### Target volume per atom of GeSn (I-4m2): determination of the strain along [110] under uniaxial stress

Calculations with LDA in SIESTA determine the strain along [110] under uniaxial stress at which the volume per atom of GeSn (I-4m2) comes to 22.590 Å³, within 0.020 Å³. Runs can be performed at -1, 0, +1 and +2 % and at no other setting.

First run: +2 %, with 22.820 Å³. The current value is too high. It is known that stretching a crystal usually gives it more volume, so the search moves to +1 % and obtains 22.698 Å³. A linear estimate from the last two runs puts the target near +0.1 %. The closest setting available is 0 %, which gives 22.576 Å³. The target 22.590 Å³ is met within the tolerance, which ends the search after three runs.